Matching a set value of maximum zone-centre phonon frequency without LO shift in a screen of crystals of space group P6_3mc that contain carbon

The search concerned 10 crystals of space group P6_3mc that contain carbon. A maximum zone-centre phonon frequency without LO shift of 651.32 cm⁻¹, with a tolerance of 9.00 cm⁻¹, was to be found, and the candidates were calculated one at a time at the PET-MAD-S 1.6 level with UPET. The mean atomic mass, already known for each candidate, is listed in the following table.

```
candidate  mean atomic mass (u)
WSiC2                      59.0
ZrTiC2                     40.8
Al5PC3                     22.4
Ti2TaSiC2                  54.8
VSbC2                      49.2
Ti2MoSiC2                  40.6
TiSi2C3                    23.3
TiGeC2                     36.1
MoSiC2                     37.0
ZrSi2C3                    30.6
```

For crystals of space group P6_3mc that contain carbon, it was found earlier that the maximum zone-centre phonon frequency without LO shift is mostly lower where the mean atomic mass is higher. This trend is used in selecting candidates.

The search was started with TiSi2C3. Its maximum zone-centre phonon frequency without LO shift was found to be 865.05 cm⁻¹. A result above the target was obtained, so VSbC2 was selected, having a higher mean atomic mass of 49.2 u. The calculation gave 632.37 cm⁻¹. A result below the target was obtained, so ZrTiC2 was selected, having a lower mean atomic mass of 40.8 u. The calculation gave 677.85 cm⁻¹. The search was ended without a match. From the results obtained so far and the rule by which the search was guided, the mean atomic mass of the wanted crystal is expected to lie between 40.8 u and 49.2 u, but none of the untried candidates falls in that interval. The closest result was obtained for VSbC2, with 632.37 cm⁻¹.